Among 11 films that contain calcium, we seek one whose surface energy is 1.09 J/m², to within 0.03 J/m². Each candidate is calculated in turn with r2SCAN, using VASP 6.6.1. The mean nearest-neighbour distance of each candidate is known from earlier calculations and is listed in the following table.

```
candidate       crystal structure    film  mean nearest-neighbour distance (Å)
Ca4Bi2O(100)               I4/mmm   9.4 Å                                 2.70
CaAs(10-10)                 P-62m  11.3 Å                                 2.80
SrCaTi2O6(100)              I-42m  10.8 Å                                 1.98
CaPd2As2(100)              I4/mmm   6.4 Å                                 2.58
Ca2AuBi(110)              Heusler  10.6 Å                                 3.14
CaI2(001)                    Pnnm  11.4 Å                                 3.07
CaMoO4(001)                I4_1/a  11.3 Å                                 1.88
CaCuSb(11-20)            P6_3/mmc   8.8 Å                                 2.69
CaLi2SiO4(100)              I-42m   7.6 Å                                 1.78
CaN2(100)                  I4/mmm   3.5 Å                                 1.62
CaBi2(001)                   Cmcm   4.5 Å                                 3.08
```

For films that contain calcium, earlier results indicate that the surface energy is mostly lower where the mean nearest-neighbour distance is larger. The choice of candidate is guided accordingly.

The search starts at Ca4Bi2O(100), whose calculated surface energy is 0.89 J/m². This is too low, so a crystal with a smaller mean nearest-neighbour distance is taken next: CaPd2As2(100), with a mean nearest-neighbour distance of 2.58 Å. It gives 0.90 J/m². Since the value is too low, the next candidate should have a smaller mean nearest-neighbour distance. We choose SrCaTi2O6(100) (1.98 Å), which gives 1.13 J/m². With these results in hand, the search ends without a match. Taken together with the rule that guided the search, the evidence places the wanted crystal's mean nearest-neighbour distance between 1.98 Å and 2.58 Å, yet none of the untried candidates falls in that interval. The closest value found was that of SrCaTi2O6(100), at 1.13 J/m².